**Search over strain along [001] under uniaxial stress for the volume per atom of TaP (I4_1md)**

TaP (I4_1md): the strain along [001] under uniaxial stress that gives a volume per atom of 15.110 Å³ within 0.010 Å³ is sought. Each run uses PET-OMAD-S+D3(BJ) in UPET. Runs are possible only at -2, -1, 0, +1 and +2 %.

First run at 0 % gives 14.978 Å³. As stretching a crystal usually gives it more volume, a value that is too low calls for a step toward +2 %. That run gives 15.111 Å³. Close enough to the target of 15.110 Å³. Search finished. An interpolation puts exactly 15.110 Å³ at roughly +1.98 %.